### Mo2Te3S (single layer): adjusting biaxial strain in its plane to obtain a required film height

This brief records a search for the biaxial strain in its plane that brings the film height of Mo2Te3S (single layer) to 3.62 Å, to within 0.01 Å, using r2SCAN as implemented in VASP 6.6.1. Only the settings 0, +1.2, +2.4 and +4.8 % are accessible to the calculations.

A first calculation is made at 0 %, with the result 3.73 Å. An extreme setting was used for the first run, and the resulting value exceeded the target. The remaining settings all lie on one side of it. Of these, +1.2 % came next and gave 3.70 Å.

A straight line through the last two runs reaches the target at about +4.4 %. The nearest available setting, +4.8 %, gives 3.62 Å. The value is sufficiently close to the target of 3.62 Å, and the search is complete after three runs.